The question is which of 10 crystals that contain tin has a formation energy of −1.52 eV/atom, within 0.07 eV/atom. We calculate the formation energy one candidate at a time, with PBEsol in VASP. The table below gives the mean nearest-neighbour distance of the candidates, as found in earlier calculations.

```
candidate  structure  mean nearest-neighbour distance (Å)
SiSn3O8         P2/m                                 1.94
K2Sn2O3         R-3m                                 2.31
ZnSn4S5       I4/mmm                                 2.53
Ti4Sn2CN       P-3m1                                 2.31
Au2Sn         I4/mcm                                 2.79
SiSnSe4           C2                                 2.35
BaZrSn2O7       Imma                                 2.11
Mg2AgSn2    I4_1/amd                                 2.81
AgAu2Sn        P-6m2                                 2.75
Hg3SnTeS3       Pmm2                                 2.74
```

We are guided by earlier results for crystals that contain tin, in which those with a larger mean nearest-neighbour distance mostly show a higher formation energy.

We start with BaZrSn2O7, which gives −2.38 eV/atom.

Too low. The next candidate, SiSnSe4, has a larger mean nearest-neighbour distance of 2.35 Å and gives −0.25 eV/atom.

We are above the target, so we move to a smaller mean nearest-neighbour distance and take K2Sn2O3 (2.31 Å). The result is −1.50 eV/atom.

That matches the target of −1.52 eV/atom, so this crystal is the one sought.